### Search over biaxial strain in the (0001) plane for a specified band gap of RbPb2PBr2 (P-6m2)

The aim is to establish, by PBE calculations in VASP, the biaxial strain in the (0001) plane at which the band gap of RbPb2PBr2 (P-6m2) equals 0.22 eV to within 0.01 eV. Calculations can only be run at the following settings: -2, -1, 0, +1 and +2 %.

We began at +2 %, which gives 0.16 eV.
The first result, taken at the end of the range, falls short of the target. That leaves settings on one side only, and 0 % is tried next, giving 0.28 eV.
A straight line through the last two runs suggests +1.0 %. The nearest setting that can be used is +1 %, giving 0.22 eV.
The value falls within tolerance, which concludes the search after three runs.

The table below lists each run in turn, from first to last.

| strain (%) | band gap (eV) |
|---|---|
| 2 | 0.16 |
| 0 | 0.28 |
| 1 | 0.22 |